The question is at which strain along [010] under uniaxial stress the volume per atom of AgMo4 (Fmmm) reaches 16.07 Å³, within 0.02 Å³. We answer it with PBE calculations in VASP 6.6.1. For this question, the choice is limited to -1.5, 0, +1.5 and +3 %, since those are the only settings at which runs are possible.

A first calculation at +1.5 % returns 16.26 Å³.
At this point the result is too high. It is known that stretching a crystal usually gives it more volume. Following that, the next run uses -1.5 %, and the value there is 16.07 Å³.
That result is close enough to the target, and the search ends.